Suppose we need the band gap of ScGaB2N4 (P-42m) to be 3.47 eV, to within 0.01 eV. At which strain along [110] under uniaxial stress does that happen? Calculations with G0W0@PBE in VASP 6.6.1 can tell us. Before these calculations, the crystal structures had been relaxed with PBEsol. Before you choose, check which settings are available. The calculations exist only for -0.8, 0, +0.8 and +1.6 %.

As a first run, we take 0 %. This gives 3.44 eV. The value is too low. To learn which way to move, we need a second point, so we run at -0.8 % and get 3.47 eV. Since this lies within the tolerance, no further runs are needed.